At which strain along [11-20] under uniaxial stress does the transverse strain of ZrRuN2 (R-3m) come to -0.4 %? The answer is found by calculations with PBEsol in Quantum ESPRESSO 7.5. A deviation of up to 0.1 % is accepted. Calculations are restricted to the settings -3, -1.5, +1.5 and +3 %.

Run one uses -3 %. It yields 0.9 %. The value so far is too high. Since a crystal that is stretched in one direction usually shrinks across it, the next setting is taken from the side this points to. That setting is -1.5 %. It gives 0.4 %.

A linear estimate from the last two runs puts the target near +0.9 %. The closest setting that can be used is +1.5 %. It gives -0.4 %. The target of -0.4 % is reached within the tolerance. The search stops after three runs.